Searching among crystals of two elements for a crystal with a prescribed maximum zone-centre phonon frequency without LO shift

The aim of this numerical experiment is to find, among 12 crystals of two elements, one whose maximum zone-centre phonon frequency without LO shift is 75 cm⁻¹ within 10 cm⁻¹. The maximum zone-centre phonon frequency without LO shift is calculated with PW91 in GPAW, one candidate at a time.

The starting point is the mean nearest-neighbour distance of the candidates, taken from earlier calculations and given in the following table.

| candidate | mean nearest-neighbour distance (Å) |
|---|---|
| Cu3Pt (Cu3Au type) | 2.643 |
| CoSi2 (fluorite) | 2.327 |
| LaZn (CsCl type) | 3.254 |
| PbF2 (fluorite) | 2.588 |
| CoSi (CsCl type) | 2.421 |
| SnO2 (P4_2/nmc) | 2.038 |
| CdSe (wurtzite) | 2.674 |
| CuIr (P4/mmm) | 2.665 |
| Ag3Pt (Cu3Au type) | 2.891 |
| PbSe (rock salt) | 3.100 |
| AlNi (CsCl type) | 2.506 |
| K3Ba (Fm-3m) | 4.507 |

In earlier results for crystals of two elements, those with a larger mean nearest-neighbour distance have mostly shown a lower maximum zone-centre phonon frequency without LO shift, and the selection of candidates relies on this.

The search starts with CoSi, whose maximum zone-centre phonon frequency without LO shift is calculated to be 253 cm⁻¹. This is too high, so the next candidate should have a larger mean nearest-neighbour distance. We choose LaZn, whose mean nearest-neighbour distance is 3.254 Å, and obtain 113 cm⁻¹. The result is above the target, so we continue with K3Ba, a candidate with a larger mean nearest-neighbour distance (4.507 Å), and obtain 79 cm⁻¹. With this value inside the tolerance, the crystal sought has been found, and the search ends after three runs.